Among 12 crystals with the antifluorite structure, the aim was to find one whose elastic constant C11 is 349 GPa, give or take 20 GPa. Each candidate was calculated in turn with MACE-MPA-0, using MACE.

Here are the volumes per atom of the candidates, as known from previous calculations:

| candidate | volume per atom (Å³) |
|---|---|
| Hg2Sn | 29.6 |
| Co2P | 11.3 |
| Rh2As | 15.5 |
| Rh2P | 14.0 |
| Zn2Ge | 18.3 |
| Cd2Pt | 22.3 |
| Li2Te | 23.0 |
| Pd2Si | 15.7 |
| Mg2Ge | 21.7 |
| Ir2P | 14.2 |
| V2Ni | 14.6 |
| Ti2Ni | 16.2 |

I chose candidates with one trend in mind: in earlier results for crystals with the antifluorite structure, those with a larger volume per atom tend to have a lower elastic constant C11. Rh2P was calculated first and gave an elastic constant C11 of 470 GPa. That is too high, so the next candidate had a larger volume per atom: Zn2Ge, at 18.3 Å³. It gave 62 GPa. Drawing a straight line through the two latest results gives about 15.3 Å³ for the volume per atom. Rh2As, at 15.5 Å³, is the nearest of the remaining crystals, and its result was 357 GPa. So this is the crystal in question, and the search ended after three runs.